The aim is a mean nearest-neighbour distance of 2.56 Å for Mg5HgTe5S (Cm), with a tolerance of 0.01 Å. The required share of Te replaced by Se is located by a series of PBEsol calculations in SIESTA. The settings considered here are restricted to 0, 40, 60, 80 and 100 %.

Starting at 60 %, the calculation gives 2.60 Å. As the value lies above the target and one run alone does not indicate the trend, 100 % is tried next, giving 2.56 Å. The target is thus reached within the tolerance, and the search was completed after two runs.